## Matching a wanted change in volume per atom within a set of point defects in crystals that contain vanadium

We look for a change in volume per atom of -1.0 %, within 0.2 %, among 11 point defects in crystals that contain vanadium. Each candidate is calculated separately. The method is PBE+D3(BJ), the program VASP 6.6.1.

We already have the distance to the site's neighbours for all candidates from earlier calculations. They are listed below.

```
candidate  crystal structure                                                                defect  mean distance to neighbours (Å)
VBiS4                  P-6m2                                            Pb-doped, cell of 24 atoms                           2.6920
VMoS4                  P-6m2                                            Cr-doped, cell of 24 atoms                           2.3091
NbVW2S8                 Pmm2                                                              12.5% As                           2.6799
NbVS4                  P-6m2                                            Co-doped, cell of 24 atoms                           2.3092
VW2MoS8                 P3m1                                                              12.5% Sb                           2.8959
V2SeS3                  P3m1                                            Te-doped, cell of 24 atoms                           2.6723
V2TeSeS2                P3m1                                                              12.5% Sc                           2.7075
TiVS4                  P-3m1  Al-doped, −2.4% biaxial strain in the (0001) plane, cell of 24 atoms                           2.3464
VReS4                  P-6m2                                                                25% Sb                           2.7908
VSn4Se5S5                 Cm                                                                10% Cl                           2.7102
VSeS                  P6_3mc                                             P-doped, cell of 24 atoms                           2.3407
```

For point defects in crystals that contain vanadium, earlier results link distance to the site's neighbours and change in volume per atom. Where the distance to the site's neighbours is larger, the change in volume per atom is mostly larger too. This helps us pick candidates.

The search begins with NbVW2S8 with 12.5% As, which gives 0.3 %. This lies above the target. So we move to a smaller distance to the site's neighbours. Te-doped V2SeS3 has 2.6723 Å and gives 3.8 %. This goes against our guide. The result for Te-doped V2SeS3 is further from the target. Clearly the distance to the site's neighbours does not decide everything. The search goes on. To bring the value down toward the target, we try a smaller distance to the site's neighbours. Al-doped TiVS4, at 2.3464 Å, gives 0.5 %. This is too high. So we pick a crystal with a smaller distance to the site's neighbours: Cr-doped VMoS4, with 2.3091 Å. It gives -1.1 %. With this crystal the search is complete.